# Matching a set ionisation energy within films that contain sulfur

One candidate at a time, calculations with PBEsol in VASP 6.6.1 determine the ionisation energy until one of 13 films that contain sulfur gives 5.00 eV within 0.06 eV.

The following table gives the mean nearest-neighbour distance of each candidate from earlier calculations.

```
candidate         crystal structure    film  mean nearest-neighbour distance (Å)
PtS(101)                   P4_2/mmc  12.1 Å                                2.273
LaYS3(11-20)                   P3m1   4.5 Å                                2.624
OsSnS(100)                   Pmn2_1   6.1 Å                                2.363
KMnCuS2(100)                  I-4m2   7.8 Å                                2.480
K2S3(100)                    Cmc2_1  14.3 Å                                2.496
Al2GaInS6(010)                   Cm   3.7 Å                                2.227
Mg2SeS(11-20)                  R-3m   9.4 Å                                2.546
Ga4CdSb4S(11-20)                R3m   4.3 Å                                2.518
KCSN(010)                      Pbcm  13.1 Å                                1.713
MgZn2CdS4(11-20)                R3m   5.9 Å                                2.314
Zn3HgS4(11-20)                 P3m1   3.9 Å                                2.266
ZnHgS2(11-20)                   R3m   4.0 Å                                2.305
SnPbTeS(11-20)                  R3m   6.5 Å                                2.723
```

The search relies on a trend from earlier results for films that contain sulfur: where the mean nearest-neighbour distance is larger, the ionisation energy is mostly lower.

The first candidate is Mg2SeS(11-20). Its ionisation energy is 4.89 eV.

Since the value lies below the target, the search picks Ga4CdSb4S(11-20), whose mean nearest-neighbour distance of 2.518 Å is smaller. It gives 4.97 eV.

This matches the target of 5.00 eV, and the search ends after two runs.